For MgZn3O4 (P3m1) I look for the strain along [0001] under uniaxial stress that brings the band gap to 3.496 eV, give or take 0.007 eV, using PBEsol0 in VASP 6.6.1. The geometries come from an earlier relaxation with PBEsol. I can only run the calculations at 0, +1.5, +3 and +4.5 %.

Starting point: 0 %, giving 3.539 eV. My first run was at one end of the range of settings, and its value came out too high. That leaves only settings on one side, so I ran +3 % next. It gives 3.453 eV.

From a straight line through the last two runs the target should lie at about +1.5 %. At +1.5 %, the closest I can use, I get 3.499 eV. Close enough to 3.496 eV. I stop the search after three runs.